Suppose we need the density of Ti4Si3Ge (Pmmm) to be 4.952 g/cm³, within 0.006 g/cm³. Calculations with PBEsol in GPAW 26.7.0 tell us which biaxial strain in the (010) plane achieves this. Calculations are available only at the following settings: -2, -1, 0, +1 and +2 %.

We begin at 0 % and obtain 4.987 g/cm³. The value so far is too high. Since stretching a crystal usually lowers its density, the next setting to try is +1 %, which gives 4.951 g/cm³. This is close enough to 4.952 g/cm³ to end the search, which took two runs in total. For reference, an interpolation between the runs gives about +0.97 % for exactly 4.952 g/cm³.